We determine the pressure at which AuTe2Cl (Cmcm) has a change in volume per atom of −5.256 %. The tolerance is 0.300 %. Calculations use PBE as implemented in VASP. Calculations are available only at 0.5, 1, 1.5 and 2 GPa.

Our first run uses 1.5 GPa and returns −4.693 %.

The first value is too high. To learn which way to move, we run at 2 GPa. This gives −5.974 %. The search ends without a setting inside the tolerance. The target, −5.256 %, falls between the results of the neighbours 1.5 GPa and 2 GPa. Of these, 1.5 GPa is closer, at −4.693 %. A linear estimate places the target at about 1.72 GPa.